## Target density for Y6TaNbO14 (C2/m): search over biaxial strain in the (010) plane

The biaxial strain in the (010) plane is sought at which Y6TaNbO14 (C2/m) has a density of 5.86 g/cm³, to within 0.01 g/cm³. The density is calculated with SevenNet-l3i5+D3(BJ) using SevenNet 0.13.0. Runs can be performed at -1.5, -0.75, 0, +0.75 and +1.5 %, and at no other setting.

Starting at +0.75 %, the calculation returns 5.78 g/cm³.
It is known that stretching a crystal usually lowers its density. As the value was too low, the search moved to -0.75 %, and the result was 5.88 g/cm³.
The runs at -0.75 % and +0.75 % enclose the target, so the next run is placed at 0 %, yielding 5.83 g/cm³.
The search ends without a match. The settings -0.75 % and 0 % are adjacent, and their results bracket the target of 5.86 g/cm³, yet both fall outside the tolerance. The closest result, 5.88 g/cm³, belongs to -0.75 %. A straight line between the two results meets the target at approximately -0.45 %.